Control of density in Zr3Hf (P6_3/mmc) by biaxial strain in the (0001) plane

We determine the biaxial strain in the (0001) plane at which the density of Zr3Hf (P6_3/mmc) reaches 8.59 g/cm³ to within 0.02 g/cm³, using PBEsol calculations in VASP. Runs are available exclusively at -1.6, -0.8, 0, +0.8 and +1.6 %, and no intermediate settings were examined.

At 0 %, the first run returns 8.44 g/cm³. The present value is too low. Because stretching a crystal usually lowers its density, the appropriate next setting is −1.6 %, and this yields 8.60 g/cm³.

Agreement with 8.59 g/cm³ is thus achieved within the tolerance, concluding the search after two runs. Interpolation indicates that exactly 8.59 g/cm³ corresponds to roughly −1.500 %.